**Tuning the lattice parameter a of Ga2CuAgSe4 (I-4) through the pressure**

We want to know the pressure for which the lattice parameter a of Ga2CuAgSe4 (I-4) comes to 5.700 Å within 0.007 Å. Calculations with PBEsol, carried out in GPAW 26.7.0, will tell us. Only 0, 1.5, 3 and 6 GPa are available as settings for the runs, and any answer must be chosen from among them.

Our first run is at 0 GPa, and it comes out at 5.738 Å. Our current result is too high, and we know that pressure usually shortens the lattice parameters. This tells us which side of the range to search, and the next run, with 1.5 GPa, gives 5.699 Å.

The value 5.699 Å at 1.5 GPa meets the target, so we stop here, having made two runs. Interpolated between the runs, the setting for exactly 5.700 Å comes out at around 1.46 GPa.